Among 8 crystals of three elements, we look for a maximum zone-centre phonon frequency without LO shift of 383.5 cm⁻¹, give or take 20.0 cm⁻¹. The candidates are calculated one after another using PBEsol in the unnamed code. For each candidate, the mean nearest-neighbour distance is known from earlier calculations and appears below.

```
candidate  structure  mean nearest-neighbour distance (Å)
TiTaGe2         Pmmm                               2.7553
HfNbN2      P6_3/mmc                               2.2173
HfSi5C6         P3m1                               1.9099
HfNbC            R3m                               2.1963
MnSnO3           R3c                               2.0596
Cd5S4O         I-4m2                               2.4288
NbVMo2         F-43m                               2.7026
GaInTe2       I4/mcm                               2.8262
```

Among crystals of three elements, a larger mean nearest-neighbour distance has mostly gone with a lower maximum zone-centre phonon frequency without LO shift in earlier results, which helps us decide what to try. Our first calculation is for NbVMo2, and it gives a maximum zone-centre phonon frequency without LO shift of 282.4 cm⁻¹. That is too low, so the next candidate should have a smaller mean nearest-neighbour distance: Cd5S4O, with 2.4288 Å. It gives 359.5 cm⁻¹. Too low. We move to HfNbN2, whose mean nearest-neighbour distance is smaller at 2.2173 Å, and get 579.4 cm⁻¹. This search ends without a hit. The guiding rule, together with the three runs made, suggests a mean nearest-neighbour distance somewhere from 2.2173 Å to 2.4288 Å, yet every candidate left to try sits outside that range. The nearest value came from Cd5S4O, at 359.5 cm⁻¹.